### Finding the pressure that gives GaBN2 (Pmm2) a chosen lattice parameter a

This section determines the pressure that brings the lattice parameter a of GaBN2 (Pmm2) to 2.774 Å within 0.001 Å. The calculations use rev-vdW-DF2 in VASP. The setting must come from the list 0, 1.5, 3 and 4.5 GPa, as these are the only values at which a run is possible.

A first calculation at 0 GPa returns 2.787 Å.

The value so far is too high. Since pressure usually shortens the lattice parameters, the next run moves to 3 GPa, which gives 2.774 Å. The result is close enough to the target of 2.774 Å, so no further run is needed.